The pressure that gives ScNbO4 (P-4m2) a chosen mean nearest-neighbour distance

The target is a mean nearest-neighbour distance of 2.016 Å for ScNbO4 (P-4m2), within 0.001 Å. The setting to vary is pressure. Each run uses PET-OMat-S in UPET 0.3.1. The settings at which a calculation may be performed are restricted to 0, 5, 10 and 20 GPa.

Start at 20 GPa. The result is 2.007 Å. So far the result was too low. It is known that pressure usually brings the atoms closer together. That pointed to 5 GPa as the next setting. The run gave 2.022 Å. A linear estimate puts the target near 11.0 GPa. The nearest setting available is 10 GPa. There the result is 2.016 Å. This result is within the tolerance. In total the search used three runs.